Among 12 crystals that contain titanium, a crystal with a quasiparticle mass enhancement of 1.070 (tolerance 0.020) is sought. Candidates are calculated one after the other with PBEsol+DMFT using w2dynamics 1.1.5 on the bands of Quantum ESPRESSO 7.5. Prior to these calculations, all structures were relaxed using r2SCAN. The DMFT results are for the paramagnetic state at 600 K.

Values of the maximum instantaneous d-shell moment are available for all candidates from earlier calculations. They are set out in the following table.

| candidate | structure | max. instantaneous moment of a d shell (μB) |
|---|---|---|
| TiCoSiGe | Pmn2_1 | 1.64 |
| TiVCN | R3m | 1.76 |
| TiTaW2 | Heusler | 1.58 |
| Ti2SiGe | P2_1/c | 1.64 |
| Ti3Al | Cu3Au type | 1.68 |
| TiTaGe | P-62m | 1.62 |
| TiWSiC | R3m | 1.57 |
| TiAu | CsCl type | 1.75 |
| Hf3TiN4 | Pmmm | 1.47 |
| Ti5Se2S2 | C2/m | 1.64 |
| TiVC | P4/nmm | 1.91 |
| TiTaSi4 | F222 | 1.63 |

The choice is guided by earlier results for crystals that contain titanium, in which the quasiparticle mass enhancement is mostly larger where the maximum instantaneous d-shell moment is larger.

The search is begun with Ti5Se2S2, for which 1.259 is obtained. Too high a value calls for a smaller maximum instantaneous d-shell moment, and TiWSiC, with 1.57 μB, is calculated next, yielding 1.066. This is the crystal that was sought, and the search ends after two runs.